At which biaxial strain in the (100) plane does the density of Pb2SeS (P4/mmm) come to 7.98 g/cm³, within 0.01 g/cm³? This is found out here by a series of calculations with PBEsol, carried out in VASP. It should be kept in mind that runs are possible at -0.75, 0, +0.75 and +1.5 % and at no other settings.

To begin with, a calculation is made at -0.75 %. It gives 8.13 g/cm³. The result obtained so far is too high. This can be corrected by using the fact that stretching a crystal usually lowers its density. On that basis +0.75 % is chosen, giving 7.98 g/cm³. The required accuracy has been reached, and the search is finished with two runs.